**Choosing the biaxial strain in the (100) plane that gives Cd2SeS (Cm) its target density**

Problem: at which biaxial strain in the (100) plane does the density of Cd2SeS (Cm) reach 5.350 g/cm³, to within 0.005 g/cm³? This is answered by calculations with Stillinger-Weber in LAMMPS. We may carry out runs at -0.5, 0, +0.5 and +1 % and at no intermediate or additional settings.

We start at +1 % and obtain 5.245 g/cm³. The value so far is too low. Since stretching a crystal usually lowers its density, the next setting to try is +0.5 %, which gives 5.280 g/cm³. A straight line through the last two runs reaches the target at about -0.50 %. The nearest available setting is -0.5 %, which gives 5.351 g/cm³. This falls within the tolerance, which ends the search.

The following table sets out each run in turn, in the order in which the calculations were made.

```
strain (%)  density (g/cm³)
1                     5.245
0.5                   5.280
-0.5                  5.351
```